## Determination of the pressure at which Mg (hcp) attains a target minimum optical phonon frequency

It was to be determined at which pressure the minimum optical phonon frequency of Mg (hcp) comes to 148.4 cm⁻¹ within 1.0 cm⁻¹. Calculations were performed with LAMMPS 22 Jul 2025 at the MEAM level. Only the settings 0, 2, 4 and 8 GPa can be used for the runs.

At 8 GPa, a value of 158.3 cm⁻¹ was obtained in the first run. A value above the target was obtained in the first run, which used a setting at one end of the range. The search is therefore continued on the one remaining side, with 2 GPa. The result is 145.2 cm⁻¹. A linear estimate from the two most recent runs gives about 3.5 GPa. Since 4 GPa is the nearest available setting, it was used. The result was 150.3 cm⁻¹. Between 2 GPa and 4 GPa, which are neighbours among the available settings, the target of 148.4 cm⁻¹ is passed, but neither of their results falls within the tolerance. The result closest to the target is that of 4 GPa, with 150.3 cm⁻¹. By a straight line between the two results, the target would be reached at about 3.3 GPa.